Sought: a crystal among 14 crystals of space group Pnma with a Debye temperature of 499 K, to within 10 K. Calculations use MACE-MPA-0 in MACE 0.3.16, one candidate after another.

Each candidate comes with a known mean atomic mass:

```
candidate  mean atomic mass (u)
ZrGeO3                       42
ZnTeO4                       43
SrGaBO4                      33
PtSi                        112
MgCuP                        40
Y2O3                         45
MgRuO3                       35
TiTaSi                       86
SrMgO2                       36
ZnSiO3                       28
TlAgS                       115
CdAl2O4                      33
CuBiO2                       76
BaGaBO4                      40
```

Earlier results for crystals of space group Pnma show that those with a higher mean atomic mass mostly have a lower Debye temperature, and this guides the choice. The first candidate is SrMgO2, and its Debye temperature comes out as 464 K. The result is too low. Next is ZnSiO3, whose mean atomic mass is lower at 28 u, and it gives 782 K. A linear estimate puts the target near a mean atomic mass of 35 u, so MgRuO3, the nearest remaining at 35 u, comes next. The result is 493 K. It is therefore the crystal that was sought, and no further candidates need checking.